Using PBEsol in VASP, we look for the thickness of a film with (010) faces at which VWSi4 (Cmmm) has a density of states near the Fermi level of 0.55 states/eV per atom, give or take 0.02 states/eV per atom. The settings we can compute are limited to 3.9, 7.8, 11.7 and 15.6 Å.

Our first run is at 3.9 Å and gives 1.19 states/eV per atom. A first run at the outermost setting gave a value that was too high. The only way to go from there is toward the other end, so we tried 11.7 Å next and got 0.60 states/eV per atom. We are getting closer but have not reached the target yet, so we continue to 15.6 Å, which gives 0.54 states/eV per atom. That is within the tolerance, so the search stops here.